At which number of layers does the electron affinity of MoTe2 (P6_3/mmc) reach 4.06 eV, within 0.01 eV? We answered this with calculations using LDA in SIESTA. The crystal structures had been relaxed beforehand with rev-vdW-DF2. Calculations are available only at 1, 2, 3 and 4 layers, so the answer is limited to these settings.

The search began at 4 layers, where the value is 4.24 eV.

With the first run at an extreme setting giving too high a value, there was only one way to go, and 2 layers was run next, giving 4.13 eV.

The change was in the right direction but too small, and the next run, at 1 layer, goes further. It gives 4.06 eV.

With this the target of 4.06 eV is met within the tolerance, and the search is complete.